# Which of the sheets that contain zirconium has the required ionisation energy?

Here we search 11 sheets that contain zirconium for an ionisation energy of 6.40 eV, allowing 0.04 eV either way. Every calculation is a PBE+D3(BJ) run in the unnamed plane-wave code, made for one candidate before moving on. From earlier calculations, the mean nearest-neighbour distance of each candidate is already known, as listed below.

```
candidate	form	mean nearest-neighbour distance (Å)
ZrHf2Se4S2	2 layers	2.5990
ZrSnS4	2 layers	2.5570
Zr3HfS8	single layer	2.5520
Zr2TiSnN4Cl4	2 layers	2.2015
Zr3SnS8	single layer	2.5700
Zr3Hf2S10	single layer	2.5516
Zr2HfSe6	4 layers	2.6734
ZrTiSnSe6	2 layers	2.6080
Zr3HfSe8	2 layers	2.6786
ZrHfSnSe6	single layer	2.6905
ZrHf2Se6	single layer	2.6766
```

In earlier results for sheets that contain zirconium, those with a larger mean nearest-neighbour distance have mostly had a lower ionisation energy, so we choose candidates with this in mind.

1. We begin with Zr3HfSe8, and its ionisation energy is found to be 5.49 eV.
2. That is too low, so we turn to a crystal with a smaller mean nearest-neighbour distance: Zr3Hf2S10, whose mean nearest-neighbour distance is 2.5516 Å. It gives 6.37 eV.

This crystal is therefore the one we wanted, found after two runs.